The thickness of a film with (10-10) faces at which ZnSe (wurtzite) reaches a target band gap

The aim is to find the thickness of a film with (10-10) faces at which the band gap of ZnSe (wurtzite) reaches 2.5 eV, to within 0.1 eV. This is determined from calculations with LDA in SIESTA 5.4.2. The geometries come from an earlier relaxation with PBE. The settings open to calculation are limited to 3.5, 7, 10.5 and 14 Å.

A first run at 7 Å yields 1.9 eV. The result falls short of the target, and a second point is needed to see which way to go. At 10.5 Å the value is 1.7 eV. The last step went the wrong way, so the next run is at 3.5 Å, on the other side. It gives 2.5 eV. That is close enough to the target of 2.5 eV, and the search stops after three runs.